# Locating a target entropy at 298 K within a set of crystals that contain sulfur

Among 11 crystals that contain sulfur, we searched for one with an entropy at 298 K of 22.5 J/(K·mol of atoms), within 0.5 J/(K·mol of atoms), calculating one candidate at a time with VASP at the PBEsol level. Table entries below give the volume per atom of each candidate as known from earlier calculations.

```
candidate,volume per atom (Å³)
LaY3S4 (Pm-3m),21.5
ZnHg3S4 (P-43m),23.8
ZnBeS2 (P-4m2),16.6
MgS (P6_3mc),22.5
ZrS2 (Fd-3m),22.7
SnS2 (Fd-3m),23.1
SnSO (P2_13),15.7
Na2LiY3S6 (C2/m),21.3
Ba3SrS4 (Pm-3m),30.6
Ca2SeS (P4/mmm),23.9
SiS2 (P3_221),21.0
```

The choice among the candidates is guided by earlier results for crystals that contain sulfur, in which a larger volume per atom mostly came with a higher entropy at 298 K. The first candidate is MgS, with a calculated entropy at 298 K of 26.0 J/(K·mol of atoms). With the result above the target, we turned to SiS2, whose volume per atom of 21.0 Å³ is smaller, and found 25.9 J/(K·mol of atoms). Being too high, this led us to a candidate with a smaller volume per atom, namely ZnBeS2 (16.6 Å³), for which the calculation gives 22.2 J/(K·mol of atoms). The search therefore ends with this crystal, which is the one that was sought.